### Worked example: tuning the volume per atom of TaPtGe (P4/nmm) through the pressure

For TaPtGe (P4/nmm), we look for the pressure at which the volume per atom comes to 16.64 Å³, allowing a deviation of 0.03 Å³. Each run uses PET-MAD-S 1.6 in UPET 0.3.1. Calculations are available only at the following settings: 0, 2, 4 and 6 GPa.

The first run, at 0 GPa, gives 16.84 Å³.

So far the result is too high. We know that pressure lowers the volume per atom. Following that, the next run uses 4 GPa and yields 16.46 Å³.

From a linear estimate based on the last two results, the target lies near 2.1 GPa. At 2 GPa, the closest setting, the result is 16.64 Å³.

Here the result meets the target within the tolerance, and the search is complete after three runs.